We look for an ionisation energy of 7.840 eV, to within 0.200 eV, among 11 films that contain fluorine, calculating the candidates one by one with PBE in GPAW 26.7.0. The table below gives the mean nearest-neighbour distance for each candidate, as obtained in earlier calculations.

| candidate | crystal structure | film | mean nearest-neighbour distance (Å) |
|---|---|---|---|
| Sr2NF(11-20) | – | 8 Å, F at the surface | 2.45 |
| KF(001) | rock salt | 13.5 Å | 2.69 |
| CsNaF2(11-20) | R-3m | 9.5 Å | 2.43 |
| SrMgF4(010) | Cmc2_1 | 22.1 Å | 2.07 |
| BaCaF4(11-20) | R-3m | 4.2 Å | 2.33 |
| YTeF(100) | P4/nmm | 10.1 Å | 2.60 |
| Pb2ClOF(110) | Cmme | 5.3 Å | 2.32 |
| KNaGeF6(110) | F-43m | 11.7 Å | 1.98 |
| NaYF4(11-20) | R-3m | 3.9 Å | 2.17 |
| NaF(001) | rock salt | 7.0 Å | 2.34 |
| CuAgF4(001) | P2_1/c | 5.7 Å | 1.90 |

Earlier results for films that contain fluorine show that those with a larger mean nearest-neighbour distance mostly have a lower ionisation energy, and we use this to guide the choice.

Starting with CsNaF2(11-20), we get 5.406 eV. The result is below the target, so we pick a crystal with a smaller mean nearest-neighbour distance. SrMgF4(010), at 2.07 Å, gives 7.930 eV. With this result inside the tolerance, the search has found its crystal after two runs.